Goal: a maximum zone-centre phonon frequency without LO shift of 193 cm⁻¹, within 10 cm⁻¹, among 14 crystals of two elements. The maximum zone-centre phonon frequency without LO shift comes from PW91 calculations in GPAW 26.7.0, one candidate at a time. The volume per atom of each candidate is known from earlier calculations and is listed below.

| candidate | structure | volume per atom (Å³) |
|---|---|---|
| HgF2 | fluorite | 14.9 |
| ZnS | wurtzite | 20.1 |
| HfB2 | P6/mmm | 10.0 |
| LaSe | rock salt | 28.4 |
| YZn | CsCl type | 22.8 |
| ZnO | zinc blende | 12.2 |
| PbF2 | fluorite | 17.8 |
| CoSi | CsCl type | 10.9 |
| CeTe | rock salt | 32.1 |
| NbBi | I4_1md | 23.2 |
| CaF2 | fluorite | 13.9 |
| PbSe | rock salt | 29.8 |
| LaZn | CsCl type | 26.5 |
| InC | P6_3/mmc | 16.5 |

The choice is guided by earlier results for crystals of two elements. In these, crystals with a larger volume per atom mostly have a lower maximum zone-centre phonon frequency without LO shift. ZnO is calculated first and gives 365 cm⁻¹. That is too high, so the next candidate should have a larger volume per atom: PbF2, with 17.8 Å³. It gives 239 cm⁻¹. A straight line through the last two results puts the target at a volume per atom of about 19.8 Å³. Of those left, ZnS comes nearest (20.1 Å³). It gives 325 cm⁻¹. The result for ZnS moved away from the target, against the rule of thumb, so volume per atom is not all that matters. The search continues. Since the value is too high, a larger volume per atom is needed. LaZn has 26.5 Å³ and gives 113 cm⁻¹. The last two results, on a straight line, call for a volume per atom near 24.1 Å³. NbBi comes closest with 23.2 Å³ and gives 199 cm⁻¹. That matches the target of 193 cm⁻¹, and the search stops after five runs.